Using PET-OMat-S in UPET, we look for the biaxial strain in the (0001) plane that brings the mean nearest-neighbour distance of NaScO2 (R-3m) to 2.243 Å, within 0.003 Å. Only the settings 0, +1.5, +3 and +4.5 % are available for runs.

The first run, at +3 %, gives 2.260 Å. As stretching a crystal usually moves its atoms apart, and the result so far is too high, 0 % is tried next. It yields 2.225 Å. From a straight line through the last two runs, the target should lie near +1.5 %. A run at +1.5 %, the nearest setting on offer, gives 2.242 Å. That is within the tolerance, and the search is complete.